We look for the pressure at which HfSnO4 (P-4m2) has a band gap of 2.15 eV (to within 0.01 eV), using PBEsol+SOC in VASP 6.6.1. We used structures previously relaxed at the r2SCAN level. Runs can be performed at 0, 3, 6, 9 and 12 GPa, but not at any intermediate setting.

We start at 0 GPa, which gives 1.93 eV. Our first choice was an extreme setting, and its result was too low. All remaining candidates therefore lie on one side, and 6 GPa comes next, with a result of 2.05 eV. A straight line through the last two runs reaches the target at about 11.0 GPa. The nearest available setting, 12 GPa, gives 2.15 eV. The result falls within the tolerance, and no further runs are needed.

The table below lists all runs described above, in the order in which they were made.

| pressure (GPa) | band gap (eV) |
|---|---|
| 0 | 1.93 |
| 6 | 2.05 |
| 12 | 2.15 |